### Finding the biaxial strain in the (001) plane that gives BaSn2PbO6 (Amm2) a chosen volume per atom

The task is to find the biaxial strain in the (001) plane at which the volume per atom of BaSn2PbO6 (Amm2) reaches 14.603 Å³, within 0.030 Å³. We answer this with vdW-DF-C09 calculations in SIESTA. In this workflow the setting can take the values -1.6, -0.8, 0, +0.8 and +1.6 % and nothing in between.

Our first setting is 0 %. The result is 14.293 Å³. The current value is too low. Since stretching a crystal usually gives it more volume, the next setting has to lie on the side that corrects this, which is +0.8 %. It gives 14.447 Å³.

The linear estimate from the last two runs is about +1.61 %, so the next run is at +1.6 %, the nearest available setting. It gives 14.607 Å³. The result is within the tolerance, which ends the search.